The aim was to find which of 17 crystals that contain zinc had a band gap of 3.510 eV, within 0.080 eV. The band gap was calculated with PW91 in GPAW, one candidate at a time. The geometries used here came from an earlier relaxation with PBE.

The candidates and their known values of mean atomic mass were as follows.

| candidate | mean atomic mass (u) |
|---|---|
| ZnCdSn2O4 (P4/mmm) | 59.90 |
| MgZn3Se2S2 (P3m1) | 55.31 |
| Mg2ZnCdAgAu (P3m1) | 88.54 |
| Zn3Cd2Hg3S8 (P3m1) | 79.95 |
| ZnAg2O2 (P2_1/c) | 62.62 |
| Zn2Cd2HgSe5 (Cm) | 95.10 |
| Zn3Be2Hg3S8 (P3m1) | 67.03 |
| Na2ZnO2 (P2_1/c) | 28.67 |
| Zn4Se3S (P-43m) | 66.31 |
| Zn5HgTeS5 (P3m1) | 67.95 |
| CdZnS2 (P6_3mc) | 60.48 |
| Zn5BeTeS5 (P3m1) | 51.98 |
| Zn2TeSe (P-6m2) | 84.33 |
| Mg2Zn2SeS3 (Amm2) | 44.32 |
| MgZn2Hg3S6 (P3m1) | 79.10 |
| ZnF2 (rutile) | 34.46 |
| ZnCd (WC type) | 88.89 |

Among crystals that contain zinc, a higher mean atomic mass had mostly gone with a smaller band gap in earlier results, and the candidates were chosen accordingly.

Zn2TeSe was calculated first and gave 0.000 eV. This was too low, so a crystal with a lower mean atomic mass came next: ZnF2, with 34.46 u. It gave 3.484 eV. The target was met by ZnF2, at 3.484 eV, after two runs.